The biaxial strain in the (10-10) plane is varied until the minimum optical phonon frequency of WC (WC type), calculated with PBEsol in the unnamed code, lies within 3 cm⁻¹ of 528 cm⁻¹. The choice is limited to 0, +0.75, +1.5 and +2.25 %, since runs are possible only there.

The first run, at +1.5 %, gives 550 cm⁻¹.

A second run is needed to find the direction, as the value is too high. At +2.25 % it gives 528 cm⁻¹.

This is within the tolerance, so the search ends after two runs.